Finding the thickness of a hydrogen-capped film with (110) faces that gives SiGe (zinc blende) a wanted band gap

Our aim is to tune the thickness of a hydrogen-capped film with (110) faces until the band gap of SiGe (zinc blende) equals 0.92 eV within 0.04 eV, with every step computed using PBE in Quantum ESPRESSO. Before these calculations, the crystal structures had been relaxed with a different method, namely PBEsol. In answering it, we can draw only on calculations at 5.9, 9.8, 13.8 and 17.7 Å, the settings at which runs are possible.

The search opens with a run at 17.7 Å, and the result is 0.84 eV. The first run already used a setting at one end of the available range, and its value came out too low. Only settings on one side of it are therefore left to try, so the search moves on to 9.8 Å, which gives 1.09 eV. With the target enclosed by the runs at 9.8 Å and 17.7 Å, the next choice is 13.8 Å, between these two settings. There the result is 0.93 eV. With this result inside the tolerance, the search stops, having taken three runs in total.